### Adjusting biaxial strain in the (001) plane to reach a set strain normal to the plane for La2AlNiO6 (P4/mmm)

The strain normal to the plane of La2AlNiO6 (P4/mmm) is to be brought to 0.449 % (tolerance 0.070 %) by varying the biaxial strain in the (001) plane. Each run uses PBEsol in GPAW. Runs can be set up at -1, -0.5, +0.5 and +1 %. Intermediate settings are not possible.

The first calculation, at +1 %, yields -0.615 %. So far the value is too low. The next run uses -0.5 %, chosen because a crystal that is stretched in a plane usually gets thinner across it. It gives 0.317 %.

The step was in the right direction but fell short. At -1 % the result is 0.646 %. Between -1 % and -0.5 % there is no further setting, and the target 0.449 % lies between their results without either being within tolerance. Nearest result: 0.317 %, from -0.5 %. Estimated crossing by straight line: about -0.70 %.